Task: find the strain along [010] under uniaxial stress that brings the effective electron mass of GdScO3 (Pnma) to 2.13 mₑ. The result may deviate by 0.01 mₑ. We compute with r2SCAN in VASP 6.6.1. All structures had been relaxed with PBEsol before this step. We can run the calculation at -0.8, 0, +0.8 and +1.6 %, and at no other setting.

We start at 0 %. The result is 2.18 mₑ. The result exceeds the target. We need a second point to see the trend. At -0.8 %, the value is 2.13 mₑ. That lies within the tolerance. The search took two runs.